Matching a target electron affinity within a set of films that contain oxygen

Which of 14 films that contain oxygen has an electron affinity of 2.826 eV, within 0.100 eV? We calculate the electron affinity with revPBE in SIESTA, one candidate after another. For the structures, we rely on a prior relaxation with PBEsol.

The table below collects the band gap of every candidate from earlier calculations.

```
candidate	crystal structure	film	band gap (eV)
Si5S2O8(10-10)	–	7 Å, S at the surface	1.279
ScZnAlO4(11-20)	R3m	8.0 Å	3.369
Y3AlO6(010)	Cm	6.9 Å	3.395
InCuO2(11-20)	R-3m	8.3 Å	0.344
BaScIO2(100)	Cmcm	6.0 Å	2.551
Sr2HfSnO6(100)	I4/m	8.5 Å	2.556
Ca2CuO3(010)	Immm	7.6 Å	0.576
MgSiO3(001)	C2/m	22.1 Å	2.897
InHO2(100)	Pmn2_1	4.9 Å	1.582
Na2LiN3O6(010)	Imm2	10.3 Å	2.382
TiGe2O6(001)	C2	5.8 Å	2.447
Ga2O3(100)	C2/m	17.9 Å	2.323
Li2TiO3(010)	C2/c	8.6 Å	2.175
SnO2(001)	rutile	8.0 Å	0.501
```

Earlier results establish a rule that holds for films that contain oxygen: as the band gap rises, the electron affinity mostly falls. This rule steers the search.

Our first calculation, for Li2TiO3(010), gives an electron affinity of 4.027 eV. The result is too high. A larger band gap points to ScZnAlO4(11-20), with 3.369 eV, and the calculation gives 2.243 eV. A straight line through the last two results puts the target at a band gap of about 2.979 eV. Of the remaining candidates, MgSiO3(001) comes closest, with 2.897 eV, and gives 2.878 eV. The value lies within the tolerance, so this is the crystal in question and no further candidates need checking.